### Selection of a crystal by ionisation energy from films that contain antimony

One candidate at a time, r2SCAN calculations in the unnamed code give the ionisation energy of 14 films that contain antimony, until one reaches 5.01 eV within 0.04 eV. All structures had been relaxed with PBEsol before these calculations.

Earlier calculations provide the band gaps below for the candidates.

```
candidate           crystal structure                    film  band gap (eV)
AlIn4Sb2P3(11-20)                 R3m                   6.4 Å          0.625
GaInSb2(11-20)                   P3m1                   4.5 Å          1.493
AlInSbP(11-20)                    R3m                   4.2 Å          1.990
Ga3Sb2As(110)                  Cmc2_1                   4.1 Å          1.806
ScGe2SbTe5(010)                    Cm                   8.9 Å          0.317
Ge2BiSbTe5(010)                    Cm                  12.1 Å          0.572
Al3Ga2SbAs4(11-20)                R3m                   8.1 Å          1.169
GaIn2Sb3(11-20)                  P3m1                   4.5 Å          1.277
GaInSbAs(11-20)                  P3m1                  10.7 Å          1.140
Al4SbP3(11-20)                    R3m                   9.9 Å          0.557
AlGaIn2Sb4(11-20)                P3m1                  11.2 Å          1.128
PaSb2(100)                          –  9 Å, Sb at the surface          0.183
SrZn2Sb2(11-20)                 P-3m1                   4.5 Å          1.476
CdSnSb2(11-20)                    R3m                   4.6 Å          0.858
```

The choice is guided by earlier results for films that contain antimony: where the band gap is larger, the ionisation energy is mostly higher as well.

The ionisation energy of PaSb2(100), the first candidate, comes out as 4.43 eV.

To raise the result, AlGaIn2Sb4(11-20) is chosen for its larger band gap of 1.128 eV. It gives 4.93 eV.

A straight line through the last two results puts the target at a band gap of about 1.279 eV. Of those left, GaIn2Sb3(11-20) comes nearest (1.277 eV) and gives 5.01 eV.

This is within tolerance of the target, 5.01 eV, so this crystal is the one sought. The search took three runs.